The aim is to identify the strain along [111] under uniaxial stress for which the volume per atom of SrCl2 (fluorite) equals 27.104 Å³ to within 0.010 Å³. This is addressed by calculations with Quantum ESPRESSO 7.5 at the PBEsol level. Runs are possible at -4.5, -3, -1.5 and 0 % only, and no other settings were considered.

A first run at 0 % gives 27.397 Å³. The last value was found to be too high. This points to the side of −1.5 %, because stretching a crystal usually gives it more volume, and a value of 27.295 Å³ was obtained with that setting.

Assuming a linear dependence between the last two points, the target would be reached at about −4.3 %. At −4.5 %, the nearest setting available, 27.099 Å³ is obtained. The result therefore agrees with the target of 27.104 Å³ within the tolerance, so no further runs were made. In total, three runs were required.